Screening crystals that contain ruthenium by maximum zone-centre phonon frequency without LO shift

The question is which of 16 crystals that contain ruthenium comes within 8.00 cm⁻¹ of a maximum zone-centre phonon frequency without LO shift of 329.18 cm⁻¹. Calculations with r2SCAN in the unnamed plane-wave code check one candidate at a time.

Already known for each candidate is the mean atomic mass, listed here:

| candidate | mean atomic mass (u) |
|---|---|
| NbRuN2 (P-6m2) | 55.50 |
| VRuGe (P-6m2) | 74.88 |
| NiRhRu2 (P3m1) | 90.94 |
| TaRuWMo (F-43m) | 140.45 |
| Ti2TaRu3 (P4/mmm) | 96.65 |
| MnAlRu2 (Heusler) | 71.02 |
| RuMo (R-3m) | 98.51 |
| Al5CuRuW (P4/mmm) | 60.42 |
| NbAl2Ru3 (P-3m1) | 75.01 |
| NiRu (R-3m) | 79.88 |
| ScRu (CsCl type) | 73.01 |
| AgRu3 (P4/mmm) | 102.77 |
| Al2CoRu (Heusler) | 53.49 |
| LaRu2As2 (I4/mmm) | 98.18 |
| Ti2CuRu (P4/mmm) | 65.09 |
| AlRu (WC type) | 64.03 |

In crystals that contain ruthenium, a higher mean atomic mass usually comes with a lower maximum zone-centre phonon frequency without LO shift, according to earlier results. The search relies on this. The search begins with NiRu, whose maximum zone-centre phonon frequency without LO shift is 237.38 cm⁻¹. The result stays under the target. The next candidate, NbRuN2, has a lower mean atomic mass (55.50 u) and gives 539.30 cm⁻¹. The last two results, joined by a straight line, call for a mean atomic mass near 72.47 u. Among the candidates left, ScRu at 73.01 u comes nearest and gives 213.42 cm⁻¹. A straight line through the last two results puts the target at a mean atomic mass of about 66.79 u. Of the remaining candidates, Ti2CuRu comes closest (65.09 u) and gives 327.03 cm⁻¹. That is within the tolerance, so this crystal is the one sought. The search stops here.